This brief searches 8 crystals that contain germanium for one whose band gap is 0.981 eV, to within 0.200 eV. Each candidate is calculated in turn with G0W0@PBEsol, using VASP. The structures used here come from an earlier relaxation with PBEsol.

Each candidate is listed here with its mean atomic mass, which needs no new calculation.

| candidate | structure | mean atomic mass (u) |
|---|---|---|
| ZrSiGeSnO8 | Pm | 36.6 |
| Si3Ge | P-4m2 | 39.2 |
| YScSiGeO7 | P1 | 31.5 |
| Tl2Ge2I3Br3 | Cm | 117.4 |
| KNaGeF6 | F-43m | 27.6 |
| Li2CdGeO4 | C2/m | 32.9 |
| Si4GeSn | Imm2 | 50.6 |
| SiGe3O8 | R-3 | 31.2 |

For crystals that contain germanium, earlier results suggest that the mean atomic mass and the band gap tend to move in opposite directions. Candidates with a higher mean atomic mass are therefore expected to have a smaller band gap.

The first candidate is Si4GeSn, and its band gap comes out as 0.731 eV.

Too low. A lower mean atomic mass should help, so Si3Ge (39.2 u) comes next and yields 0.833 eV.

This is the crystal that was sought, and no further candidates need to be checked.